At which pressure does the lattice parameter c of NaAu2Br2Cl (P3m1) reach 9.37 Å, within 0.02 Å? This question is answered by calculations with PBE in VASP. The setup permits calculations at 0, 0.5, 1 and 2 GPa, and no other values can be chosen.

The run at 2 GPa serves as a starting point and gives 9.30 Å.

The value obtained so far is too low. Since pressure usually shortens the lattice parameters, the next run uses 0.5 GPa, which gives 9.47 Å.

The last two runs suggest, by a linear estimate, a setting of about 1.38 GPa. The closest one available is 1 GPa, and it yields 9.42 Å.

The results for the neighbouring settings 1 GPa and 2 GPa enclose the target of 9.37 Å, but both miss the tolerance. Of the two, 1 GPa is closer, at 9.42 Å. A linear fit between them suggests that the target would be met at about 1.42 GPa.